The question here is which of 10 films with (10-10) faces that contain tellurium has a maximum atomic spin moment of 4.109 μB, within 0.030 μB. The maximum atomic spin moment is calculated for one candidate at a time with PBE in GPAW. Listed in the following table is the density of states near the Fermi level of each candidate, as obtained in earlier calculations.

| candidate | crystal structure | film | DOS within 0.2 eV of the Fermi level (states/eV per atom) |
|---|---|---|---|
| MnFeTe2(10-10) | P-3m1 | 3.6 Å | 0.922 |
| FeTe(10-10) | NiAs type | 7.1 Å | 1.287 |
| Mn3Zn3Te4Se2(10-10) | – | 11 Å, Se at the surface | 0.278 |
| CrGeTe2(10-10) | P-3m1 | 3.6 Å | 0.525 |
| Mn3Zn3Te4S2(10-10) | – | 11 Å, S at the surface | 0.450 |
| CrTe(10-10) | NiAs type | 14.3 Å | 0.497 |
| MnNiTe2(10-10) | P-3m1 | 7.0 Å | 0.629 |
| MnCdTe2(10-10) | P-3m1 | 11.0 Å | 0.340 |
| MnZnTe2(10-10) | P-3m1 | 7.1 Å | 0.424 |
| Cr3Ge3Te4S2(10-10) | – | 11 Å, S at the surface | 0.353 |

Within films with (10-10) faces that contain tellurium, earlier results show that the maximum atomic spin moment is mostly smaller where the density of states near the Fermi level is higher. This tendency guides the selection.

For MnZnTe2(10-10), the first candidate, the maximum atomic spin moment comes out as 4.021 μB. Since the value is too low, a crystal with a lower density of states near the Fermi level is chosen next. This is Cr3Ge3Te4S2(10-10), with 0.353 states/eV per atom, and it gives 3.442 μB. The result for Cr3Ge3Te4S2(10-10) moved away from the target, against the rule of thumb, so density of states near the Fermi level is not all that counts. The search continues. To bring the value up, the next candidate is Mn3Zn3Te4Se2(10-10), whose density of states near the Fermi level is lower at 0.278 states/eV per atom. The result is 4.157 μB. The last two results, joined by a straight line, point to a density of states near the Fermi level of about 0.283 states/eV per atom. With 0.340 states/eV per atom, MnCdTe2(10-10) comes closest of the remaining candidates. Its result is 4.110 μB. Here the tolerance is met, and this crystal is the one that was looked for.